Searching crystals that contain barium for a wanted elastic constant C11

Here is how I searched 9 crystals that contain barium for an elastic constant C11 of 82.65 GPa, within 7.00 GPa. The runs used MACE-MPA-0 in MACE 0.3.16, one candidate at a time. Earlier calculations give the formation energy for each candidate:

```
candidate          structure  formation energy (eV/atom)
Ba2YTaO6              P4/mmm                       -3.18
Ba2ZrTiO6             P4/mmm                       -3.29
BaSr2Ge3O9            P4/mmm                       -2.30
BaSrZrPbO6          P4_2/mmc                       -2.58
BaSrH4                P4/mmm                       -0.55
BaTiSe3     cubic perovskite                       -1.42
BaCaO2                 P-6m2                       -2.67
BaO                rock salt                       -2.59
Ba2TiPbO6               P4mm                       -2.53
```

The choice follows a trend seen for crystals that contain barium: where the formation energy is higher, the elastic constant C11 is mostly lower. The first candidate was BaSrZrPbO6. Its elastic constant C11 came out at 217.48 GPa. That is too high, so I picked a crystal with a higher formation energy: BaTiSe3, at -1.42 eV/atom. It gave 78.64 GPa. That matches 82.65 GPa within the tolerance. This is the one. It took two runs.